# Adjustment of pressure to obtain a given lattice parameter c in SrTiN2 (P4/nmm)

Calculations with MACE-MPA-0+D3(BJ) in MACE are used to identify the pressure that brings the lattice parameter c of SrTiN2 (P4/nmm) to 7.36 Å, within 0.02 Å. Only the settings 0, 5, 10, 15 and 20 GPa are accessible to calculation.

A first calculation is carried out at 5 GPa and returns 7.60 Å. The result so far is too high. The relation that pressure usually shortens the lattice parameters determines the side on which the search continues, and the calculation at 15 GPa yields 7.41 Å. Although the previous step moved toward the target, it fell short. The search continues further at 20 GPa, which yields 7.35 Å. The value falls within the accepted tolerance, which brings the search to an end after three runs. Interpolation between the runs places the exact value of 7.36 Å at about 19.17 GPa.